The maximum zone-centre phonon frequency without LO shift of Na2Mg3P2S (P4/mmm) as a function of biaxial strain in the (001) plane, and where it meets the target

The aim here is a maximum zone-centre phonon frequency without LO shift of 384.14 cm⁻¹ for Na2Mg3P2S (P4/mmm), accurate to 0.80 cm⁻¹, and the setting to vary is the biaxial strain in the (001) plane. All runs use PBEsol in VASP 6.6.1. It is worth stating the constraint explicitly: the only settings available for runs are -2.4, -1.6, -0.8 and 0 %.

Starting at 0 %, we find 400.45 cm⁻¹. With the first run at one end of the range and its value too high, there is only one direction left to search. -1.6 % comes next and yields 389.44 cm⁻¹. If we draw a straight line through the last two points, it meets the target near -2.37 %. We take -2.4 %, the closest setting we have, and obtain 383.84 cm⁻¹. That meets the tolerance, and we can stop after three runs.

For reference, all of these runs are collected here in the order they were carried out.

| strain (%) | max. phonon at Γ, no LO shift (cm⁻¹) |
|---|---|
| 0 | 400.45 |
| -1.6 | 389.44 |
| -2.4 | 383.84 |